We want to find the strain along [0001] under uniaxial stress at which PbTe (NiAs type) has a minimum direct gap of 1.14 eV, give or take 0.02 eV. The runs use TASK in VASP 6.6.1. The geometries going into these calculations come from a prior relaxation with HSE06. Only the following settings are available for runs: -2, -1, 0, +1 and +2 %.

Our first setting is 0 %, which gives 1.07 eV.

That is too low, and one run does not tell us which way to go, so we try +1 % next. It gives 1.14 eV. That is close enough to 1.14 eV, and the search ends after two runs.